Which of 14 crystals of two elements has an effective hole mass of 1.27 mₑ, within 0.05 mₑ? Candidates are calculated one at a time with r2SCAN in VASP 6.6.1. Structure relaxation was done separately, with PBE+D3(BJ). The following band gaps come from earlier calculations on the candidates.

```
candidate  structure  band gap (eV)
GaSe        P6_3/mmc            1.3
MoSe2            R3m            0.8
MgO        rock salt            5.6
MoS2             R3m            0.9
MoS2        P6_3/mmc            0.9
WS2         P6_3/mmc            1.0
BaO           P4/nmm            4.1
MoSe2       P6_3/mmc            0.8
InTe           P-6m2            0.6
AlCl3           C2/m            5.8
HgO             Pnma            1.4
SnSe2      CdI2 type            0.6
SrO           P4/nmm            3.9
PbO             Pbcm            2.4
```

Earlier results for crystals of two elements indicate that those with a larger band gap mostly have a larger effective hole mass, and the search uses this. The first candidate is MoSe2 (P6_3/mmc), with an effective hole mass of 0.86 mₑ. This is too low, so the next candidate has a larger band gap: PbO, with 2.4 eV. It gives 2.15 mₑ. The last two results give a linear estimate of about 1.3 eV for the band gap, so GaSe, at 1.3 eV, is next. It gives 0.27 mₑ. The linear estimate from the last two results is a band gap of about 1.9 eV. The closest candidate left is HgO, at 1.4 eV, which gives 1.28 mₑ. This crystal is the one sought, and the search ends.